Finding the biaxial strain in the (001) plane at which W7Mo (C2/m) reaches a set volume per atom

This search varies the biaxial strain in the (001) plane for W7Mo (C2/m). The target volume per atom is 15.29 Å³, within 0.04 Å³. Each run is a calculation with PET-OMAD-S in UPET. The choice of setting is limited to -2.4, -1.2, 0, +1.2 and +2.4 %.

The first run, at −1.2 %, gives 15.47 Å³. Result so far: too high. From physics, stretching a crystal usually gives it more volume. The search therefore continues with −2.4 %, which gives 15.29 Å³. This is within the tolerance. The search ends.